The thickness of a film with (100) faces at which Zn2AgBO4 (I-42m) reaches a target minimum direct gap

We look for the thickness of a film with (100) faces that brings the minimum direct gap of Zn2AgBO4 (I-42m) to 1.069 eV within 0.009 eV, calculating with r2SCAN in VASP. We can perform runs at 4.7, 7.1, 9.5 and 11.8 Å, but at no other settings.

At 7.1 Å, the starting point, the calculation gives 1.124 eV.

Since the result is too high and the direction of change is not yet known, a second setting, 9.5 Å, is tested. It gives 1.073 eV.

With this the target of 1.069 eV is met within the tolerance, and the search is complete.